Using PBEsol in Quantum ESPRESSO, we will search for the biaxial strain in the (10-10) plane at which the volume per atom of KIO3 (R3m) comes to 16.9 Å³, allowing a deviation of 0.1 Å³. In this tutorial, the only settings we can run are -0.8, 0, +0.8 and +1.6 %.

To begin, a run at 0 % yields 17.1 Å³.

So far the value is too high. Since stretching a crystal usually gives it more volume, the next setting should lie on the side this points to, so we try −0.8 %. It gives 16.9 Å³. That is within the tolerance of the target, so the search is finished.